### Finding the biaxial strain in the (0001) plane that gives In4Te2SeS (P3m1) the volume per atom we want

Our task is to find the biaxial strain in the (0001) plane at which In4Te2SeS (P3m1) has a volume per atom of 30.740 Å³, within 0.060 Å³. We shall do this by running PBE+D3(BJ) calculations in VASP. You cannot pick any setting you like, though. A run can be carried out at -3, -2, -1 and 0 % only.

We begin at -1 %, which gives 31.194 Å³. With the value currently too high, we can use the fact that stretching a crystal usually gives it more volume. This points us to -3 %, which gives 30.344 Å³. The last two runs define a straight line, which crosses the target near -2.1 %. The closest setting on offer is -2 %. It gives 30.775 Å³. This lies within the tolerance, so the search is finished after three runs.

The runs discussed above are collected in the table below, in the order in which they were carried out.

| strain (%) | volume per atom (Å³) |
|---|---|
| -1 | 31.194 |
| -3 | 30.344 |
| -2 | 30.775 |